Problem: find the biaxial strain in the (001) plane for which the volume per atom of ZrNbP (Pnma) is 16.296 Å³, within 0.060 Å³. Method: calculations with PBEsol, carried out in GPAW. Runs are possible at -2.4, -1.2, 0, +1.2 and +2.4 % and at no other setting.

We start at +2.4 %. The result is 17.160 Å³. The value so far is too high. Since stretching a crystal usually gives it more volume, the next setting to try is +1.2 %, which gives 16.882 Å³. A straight line through the last two runs reaches the target at about −1.3 %. The nearest available setting is −1.2 %, which gives 16.329 Å³. No more runs are needed, since this result is within the tolerance of the target.